Among 12 films that contain oxygen, the aim is to find a crystal with an ionisation energy of 5.667 eV, within 0.100 eV. The calculations use optB88-vdW in SIESTA 5.4.2 and treat one candidate at a time. Structural relaxation had been done earlier, with PBE. Values of the band gap for all candidates come from earlier calculations and are shown here.

| candidate | crystal structure | film | band gap (eV) |
|---|---|---|---|
| TiO2(010) | Pbca | 4.6 Å | 3.33 |
| LiLa2RuO6(010) | P2_1/c | 11.6 Å | 0.34 |
| Ta2O5(010) | Cmmm | 13.1 Å | 0.85 |
| Li2Nb2SO5(10-11) | – | 9 Å, S at the surface | 2.36 |
| ZrGeO4(001) | I4_1/a | 8.0 Å | 3.51 |
| SiO2(0001) | P3_121 | 7.4 Å | 3.58 |
| BaWO4(001) | I4_1/a | 9.7 Å | 4.43 |
| NbVO4(100) | Imm2 | 4.0 Å | 0.28 |
| HfGeO4(100) | Cmmm | 6.6 Å | 1.40 |
| SiGeO4(100) | Cmmm | 9.2 Å | 2.09 |
| MgZnO2(010) | Cm | 6.6 Å | 2.26 |
| Li2Nb2SeO5(10-11) | – | 9 Å, Se at the surface | 2.02 |

Earlier results for films that contain oxygen show that those with a larger band gap mostly have a higher ionisation energy. This guides the choice of the next candidate.

1. The first candidate is SiO2(0001), and its ionisation energy comes out as 8.676 eV.
2. This is too high, so a crystal with a smaller band gap is next: Ta2O5(010), whose band gap is 0.85 eV. It gives 5.692 eV.

The search ends here, as this crystal is the one that was looked for.